# Crystals of space group R-3m that contain boron: screening by Young's modulus

The aim is to find, among 9 crystals of space group R-3m that contain boron, one with a Young's modulus of 452.73 GPa (tolerance 4.00 GPa). Candidates are calculated one by one using PET-OMAD-S in UPET. The table below lists the formation energy of each candidate, taken from earlier calculations.

\begin{tabular}{lr}
\hline
candidate & formation energy (eV/atom) \\
\hline
Ti2NbB6 & -1.029 \\
ZrTa2B6 & -0.859 \\
Ti2VB6 & -1.018 \\
Ge2B13 & 0.327 \\
MgHf2B6 & -0.728 \\
Ti2TaB6 & -1.024 \\
TaNb2B6 & -0.767 \\
Zr2TiB6 & -1.065 \\
WMoB4 & -0.432 \\
\hline
\end{tabular}

For crystals of space group R-3m that contain boron, earlier results link a higher formation energy to a lower Young's modulus in most cases, so candidates were chosen with this in mind.

First candidate: Ti2TaB6, 535.13 GPa. With the result too high, the next choice is MgHf2B6, which has a higher formation energy (-0.728 eV/atom). The calculation gives 431.76 GPa. Draw a straight line through the last two results. It reaches the target near a formation energy of -0.788 eV/atom. The closest remaining candidate is TaNb2B6 (-0.767 eV/atom), and it gives 450.53 GPa. As this is close enough to the target of 452.73 GPa, no further crystals were examined.